Which of 9 crystals of space group P6_3mc that contain sulfur has a formation energy of -0.204 eV/atom, within 0.010 eV/atom? To answer this, candidates are calculated one after another with PBE in GPAW.

The table below lists the volume per atom of every candidate, taken from earlier calculations.

| candidate | volume per atom (Å³) |
|---|---|
| ZnPbSeS | 26.5 |
| MnZn4S5 | 20.5 |
| PbS | 28.2 |
| MgS | 23.1 |
| Zn2SeS | 21.8 |
| Hg2SeS | 28.9 |
| CdS | 25.9 |
| Zn3Se2S | 22.4 |
| ZnS | 20.2 |

The next candidate was chosen using a trend from earlier results for crystals of space group P6_3mc that contain sulfur: a larger volume per atom mostly goes with a higher formation energy.

The first candidate is MnZn4S5, and its formation energy comes out as -0.752 eV/atom. The value lies below the target. The next candidate, CdS, has a larger volume per atom of 25.9 Å³ and gives -0.660 eV/atom. This is too low, so a crystal with a larger volume per atom is next: PbS, whose volume per atom is 28.2 Å³. It gives -0.496 eV/atom. Since the value is too low, the next candidate is Hg2SeS, with a larger volume per atom of 28.9 Å³. Its result is -0.209 eV/atom. The result matches the target of -0.204 eV/atom within the tolerance, so this crystal is the one sought.